The aim is to find, among 11 crystals of space group Pmmm that contain tin, one with a transverse speed of sound of 2.024 km/s to within 0.020 km/s. Candidates are calculated one after another using PBEsol in the unnamed plane-wave code. Known values of the mean atomic mass for all candidates appear in the table below.

| candidate | mean atomic mass (u) |
|---|---|
| Co2Cu2AgAuSn2 | 98 |
| CoCuAuSn | 110 |
| Ca3SnSe4 | 69 |
| Ti2ZnSn | 70 |
| Cu2AuPd6Sn3 | 110 |
| Ni5Cu4Pd3Sn4 | 84 |
| Ni2CuSn | 75 |
| NiCuPdSn | 87 |
| Ni7Cu4PdSn4 | 78 |
| NiCuPd4Sn2 | 98 |
| NiCu2Pd3Sn2 | 93 |

For crystals of space group Pmmm that contain tin, earlier results indicate that the transverse speed of sound is mostly lower where the mean atomic mass is higher. This trend guides the choice.

1. First in line is Co2Cu2AgAuSn2. Its calculated transverse speed of sound is 2.120 km/s.
2. Too high a result leads to CoCuAuSn, a candidate with a higher mean atomic mass (110 u). The calculation gives 2.021 km/s.

In total two runs were needed to find the crystal that was looked for.